**Adjustment of strain along [001] under uniaxial stress to set the minimum direct gap of Y2ScIn3N6 (C2)**

Calculations with HSEsol in VASP were used to find the strain along [001] under uniaxial stress giving Y2ScIn3N6 (C2) a minimum direct gap of 2.29 eV, within 0.01 eV. The crystal structures had been relaxed with r2SCAN beforehand. No runs were possible between or beyond the listed settings, which were 0, +0.8, +1.6 and +2.4 %.

The run at 0 % came first and gave 2.34 eV. After the first run at an extreme setting gave a value that was too high, the search was limited to settings on one side. The result for +1.6 % was 2.25 eV. A straight line through the last two runs reached the target at about +0.89 %. The nearest setting available, +0.8 %, gave 2.30 eV. The result fell within the tolerance, and no further runs were needed.